This search looks for the biaxial strain in the (001) plane at which the minimum direct gap of Na3ClO (Pm-3m) equals 1.96 eV, with a tolerance of 0.01 eV. The calculations are done with LDA in Elk 10.4.9. Relaxation of the structures was done separately, with r2SCAN, before the present calculations. Runs can be performed at 0, +0.5, +1 and +1.5 % and at no other settings.

At 0 %, the starting point, the result is 2.05 eV. A value too high at the extreme setting leaves settings on one side only. Of these, +1 % comes next. Its result is 1.99 eV. A linear estimate from the last two results puts the target near +1.50 %. The closest setting available, +1.5 %, gives 1.96 eV. The search ends here, after three runs. The result is within the tolerance.